Task: find, among 11 crystals that contain germanium, a crystal whose density is 4.2 g/cm³ (tolerance 0.2 g/cm³). Method: PBEsol, program: VASP 6.6.1, one candidate per run. For each candidate, the mean atomic mass is already available:

```
candidate     structure  mean atomic mass (u)
KNaGeF6           F-43m                    28
ZnGa2GeN4         I-42m                    42
SrHfZn6Ge3          P-6                    80
PdIrSiGe         Pmn2_1                   100
Si3Ge2Sn           P3m1                    58
GePbC              P3m1                    97
CrGe        zinc blende                    62
Si4Ge9Sn3          P3m1                    70
Zr3GeO8            R-3m                    40
Si6GeSnC6           R3m                    31
HgGeH6            Fm-3m                    35
```

Among crystals that contain germanium, a higher mean atomic mass has mostly gone with a higher density in earlier results. The search uses this as a guide.

GePbC is calculated first and gives 8.3 g/cm³. The last result is too high, so the next candidate has a lower mean atomic mass: Si3Ge2Sn, with 58 u. It gives 4.2 g/cm³. This is the crystal that was looked for. The search took two runs.